### Finding the biaxial strain in the (001) plane at which CoNi3Ge4 (Pm) reaches a target volume per atom

This search varies the biaxial strain in the (001) plane for CoNi3Ge4 (Pm) until its volume per atom comes within 0.02 Å³ of 12.60 Å³. Each run uses PBEsol in VASP. Runs are possible only at -3.6, -2.4, -1.2 and 0 %.

At 0 %, the first result is 13.00 Å³.

The current result is too high. It is known that stretching a crystal usually gives it more volume. This points to -1.2 %, which gives 12.87 Å³.

The last two runs, joined by a straight line, point to about -3.7 %. The next run, at -3.6 %, the nearest available setting, gives 12.61 Å³.

With this result inside the tolerance, the search ends. It takes three runs in all.